Calculations with PBE, run in VASP 6.6.1, are made one candidate at a time to find which of 14 crystals that contain hafnium reaches a formation energy of −1.0232 eV/atom, within 0.1000 eV/atom. For each candidate, the volume per atom is already available from earlier calculations.

```
candidate    structure  volume per atom (Å³)
HfMn2Si2          Pbcm                 13.55
ZrHfAlAsTe2      P-4m2                 21.86
HfTiMo2O8           P2                 12.95
HfMoP2            Imm2                 16.15
ZrHfTi2O8         P422                 10.67
Hf4Te3SO20          Pm                 17.83
HfTiAlCuO6          R3                 10.56
HfTaNb2N4         P2/m                 11.01
BaSrZrHfO6        C2/c                 14.50
YHfCoNi         Pmc2_1                 17.79
Zr2HfTaN4         P3m1                 11.63
HfNb2WO8          Pmmm                 12.23
Hf3Cr2Ga6         Pmmn                 16.32
Zr3HfMo2N6       P-3m1                 11.60
```

Earlier results indicate that, for crystals that contain hafnium, the formation energy is mostly higher where the volume per atom is larger. The choice of candidates follows this pattern.

1. We start with HfTaNb2N4, which gives −1.1707 eV/atom.
2. Too low. A larger volume per atom should help, so Zr3HfMo2N6 (11.60 Å³) comes next and yields −1.0051 eV/atom.

The result is close enough to −1.0232 eV/atom, so this crystal is the one the search was looking for.